At which pressure does the elastic constant C33 of Al2Cu (I4/mcm) come to 205.8 GPa, to within 2.0 GPa? This is answered here by PBEsol calculations using VASP. The available settings are restricted to 0, 1.5, 3 and 6 GPa.

At 0 GPa, a value of 194.7 GPa is obtained. At the outermost setting used in the first run, the value came out too low, which leaves only the settings on one side. Of these, 1.5 GPa is taken next and gives 205.2 GPa. The tolerance is met, and no further runs are needed. In all, two runs were made.